Which biaxial strain in the (001) plane puts the density of PbF2 (fluorite) at 7.77 g/cm³, within 0.02 g/cm³? Calculations with PBE in GPAW 26.7.0 settle it. Runs are only available at -2.4, -1.2, 0, +1.2 and +2.4 %.

At 0 % the result is 7.57 g/cm³.
The value is too low, and since stretching a crystal usually lowers its density, the next run uses -1.2 %. It gives 7.66 g/cm³.
A linear estimate from the last two runs points to about -2.7 %, so I ran the nearest setting, -2.4 %: 7.76 g/cm³.
That is within the tolerance, so the search stops here.

The runs described above, in order:

```json
[
  {"strain (%)": 0, "density (g/cm³)": 7.57},
  {"strain (%)": -1.2, "density (g/cm³)": 7.66},
  {"strain (%)": -2.4, "density (g/cm³)": 7.76}
]
```